Which of 16 crystals of space group P4mm has a formation energy of -2.2746 eV/atom, within 0.0900 eV/atom? The formation energy is calculated with rev-vdW-DF2 in VASP for one candidate at a time.

The following table reports the volume per atom of each candidate from earlier calculations.

\begin{tabular}{lr}
\hline
candidate & volume per atom (Å³) \\
\hline
MgSnSe2 & 27.3 \\
Fe2TeSe & 19.4 \\
LiSn2SbBr8 & 39.4 \\
MgGe3O4 & 15.1 \\
Mg2Mn2Te2SeS & 22.0 \\
Al2TlPC & 19.9 \\
PbTiO3 & 12.8 \\
AlSbO3 & 11.5 \\
TiTaRhRu & 15.1 \\
CoPS3 & 17.8 \\
ZnCd2O3 & 12.9 \\
Cd7SnSe6S2 & 22.9 \\
LiAlO2 & 12.9 \\
CdPbO2 & 17.8 \\
Ni2Ru2SiGe & 12.7 \\
Cr2GePbO6 & 12.5 \\
\hline
\end{tabular}

The choice of candidates is guided by earlier results for crystals of space group P4mm, in which a larger volume per atom mostly coincides with a higher formation energy.

For Ni2Ru2SiGe, the first candidate, the calculation gives -0.2304 eV/atom. The result lies above the target. The search therefore moves to AlSbO3, whose volume per atom is smaller at 11.5 Å³, and obtains -2.2668 eV/atom. With this result the search for a crystal matching -2.2746 eV/atom is complete.